**Pressure required for a given lattice parameter c of TaCr2WP4 (Amm2)**

The question is which pressure gives TaCr2WP4 (Amm2) a lattice parameter c of 10.78 Å, allowing 0.01 Å. It is settled by PBEsol calculations in VASP 6.6.1. Runs exist for 0, 3, 6 and 9 GPa only.

The first run, at 0 GPa, gives 10.96 Å. The value so far is too high. Since pressure usually shortens the lattice parameters, the next setting is 6 GPa, on the side this points to. It gives 10.83 Å.

Drawing a straight line through the two latest results puts the target near 8.3 GPa. At 9 GPa, the nearest setting, the result is 10.78 Å. The search is complete after three runs, since the result lies within the tolerance.

The runs described above are listed below in the order in which they were made.

```
pressure (GPa)  c (Å)
0               10.96
6               10.83
9               10.78
```